The aim is to find the pressure at which the lattice parameter a of Ba2ZrHfTe6 (P-3m1) reaches 7.63 Å, within 0.01 Å. Calculations with PET-OMat-S in UPET are used to answer this. The choice is limited to 0, 1, 2 and 3 GPa, because runs were possible only at these settings.

At 0 GPa, the first calculation gives 7.82 Å. Up to this point the value was too high. It is known that pressure usually shortens the lattice parameters, so the search moved to 1 GPa and obtained 7.74 Å. A straight line through the last two runs reaches the target at about 2.4 GPa. The nearest available setting is 2 GPa, which gives 7.69 Å. A linear estimate based on the last two runs points to about 3.2 GPa. We therefore run at 3 GPa, the closest available setting, and obtain 7.63 Å. The result lies close enough to 7.63 Å to count as a match, and the search stopped here.